Which of 13 crystals of four elements has a band gap of 2.91 eV, to within 0.10 eV? To answer this, candidates are calculated one after another with LAK in VASP. All structures were first relaxed using r2SCAN, and the present calculations were performed on these relaxed structures. The mean atomic mass of each candidate is already known and is listed below.

| candidate | mean atomic mass (u) |
|---|---|
| Sr2HfTiO6 (Pmm2) | 49.76 |
| FeRuBi2O6 (Cm) | 67.09 |
| YTi2S4I (P4/mmm) | 54.97 |
| NaHf2BiO6 (Fm-3m) | 68.49 |
| In4SbAsP2 (C2) | 89.74 |
| AlIn2AsN4 (I-4) | 48.45 |
| CsRbIn2Cl6 (F-43m) | 66.07 |
| CoNiPt2Ge4 (Pm) | 99.79 |
| HfPtP2Cl2 (P2/m) | 84.40 |
| NaLaHf2O6 (P4/mmm) | 61.49 |
| TaNbVN3 (P3m1) | 61.14 |
| Cd4Si3GeN8 (P1) | 44.91 |
| AlAg2BS4 (I-4) | 47.72 |

Since earlier results for crystals of four elements show a smaller band gap mostly where the mean atomic mass is higher, the candidates are chosen with this in view.

The search begins with NaHf2BiO6, which gives 1.54 eV. The value is below the target. A lower mean atomic mass is therefore sought, and Sr2HfTiO6 (49.76 u) is calculated next, giving 2.83 eV. Accordingly, this is the crystal sought, and the search is concluded.